Finding the strain along [11-20] under uniaxial stress that gives AlInP2 (R3m) a target mean nearest-neighbour distance

At what strain along [11-20] under uniaxial stress does the mean nearest-neighbour distance of AlInP2 (R3m) reach 2.4055 Å, to within 0.0002 Å? This is answered with a series of LDA calculations in the unnamed code. Only the settings -2.4, -1.2, 0, +1.2 and +2.4 % are available for runs in this workflow.

The search begins with a run at −1.2 %. The result is 2.4006 Å. Because stretching a crystal usually moves its atoms apart and the current value is too low, the workflow selects +1.2 % as the next setting. It returns 2.4050 Å. The last step went the right way but not far enough, so the next run is at +2.4 %. It gives 2.4056 Å. The run at +2.4 % gives 2.4056 Å, which is close enough to 2.4055 Å. In total, three runs were needed.

The following table records each of the runs in turn, from first to last.

```
strain (%)	mean nearest-neighbour distance (Å)
-1.2	2.4006
1.2	2.4050
2.4	2.4056
```